This search covered 9 crystals of space group P6_3/mmc that contain oxygen and sought a band gap of 0.45 eV, within 0.10 eV. Each candidate was calculated individually with PBE using the unnamed code.

The volume per atom of each candidate, known from earlier calculations, is listed below.

```
candidate  volume per atom (Å³)
Be3Se2O                    17.5
SiO2                       17.3
Na2CO3                     12.8
AgO3                       13.0
CdO2                       16.2
Nb3Si2O                    14.3
HfO3                        9.3
TlO3                       11.7
SnO                        19.7
```

Among crystals of space group P6_3/mmc that contain oxygen, a larger volume per atom had mostly gone with a larger band gap in earlier results, and this was used to select the next candidate. The calculation for Nb3Si2O, the first candidate, yielded 0.00 eV. The result fell short of the target, so a candidate with a larger volume per atom was calculated next. For CdO2, with 16.2 Å³, the result was 0.51 eV. The result met the target of 0.45 eV within the tolerance, and this crystal was taken as the one sought.